## Tuning the electronic permittivity of GaN (zinc blende) by biaxial strain in the (001) plane

For GaN (zinc blende), the aim is an electronic permittivity of 6.18 within 0.01, reached by varying the biaxial strain in the (001) plane. The runs use PBE+D3(BJ) in Quantum ESPRESSO. Before these calculations, the structures had been relaxed using PBE. Calculations are available only at the settings -0.75, 0, +0.75 and +1.5 %.

At +1.5 %, the initial run gives 6.23. The value from the first run, made at the end of the available range, is too high. The search accordingly moves to the settings that remain on one side, beginning with +0.75 %, which gives 6.16. The search concludes without success. The target of 6.18 lies between the values for the adjacent settings +0.75 % and +1.5 %, and both miss it by more than the tolerance. The closer value, 6.16, belongs to +0.75 %. A linear estimate puts the required setting at about +0.96 %.